The strain along [001] under uniaxial stress is adjusted until the volume per atom of BAs (zinc blende) lies within 0.010 Å³ of 13.875 Å³. Each run uses r2SCAN as implemented in GPAW. The search is restricted to 0, +0.8, +1.6 and +2.4 %, since runs are possible at these settings alone.

The search begins at 0 %, which gives 13.694 Å³. The value obtained so far was too low. It is known that stretching a crystal usually gives it more volume. The next run therefore used +0.8 %, on the side this points to. It gave 13.763 Å³. Following a straight line through the two latest results, the target should lie near +2.10 %. The run is made at +2.4 % and yields 13.906 Å³. The target falls between the values obtained at +0.8 % and +2.4 %. A run at +1.6 %, which lies in between, gives 13.834 Å³. The search ends without a setting that meets the target. The results for the neighbouring settings +1.6 % and +2.4 % enclose the target of 13.875 Å³. Both lie outside the tolerance. The better of the two is +2.4 %, which gives 13.906 Å³. Interpolating linearly between them gives about +2.06 % for the target.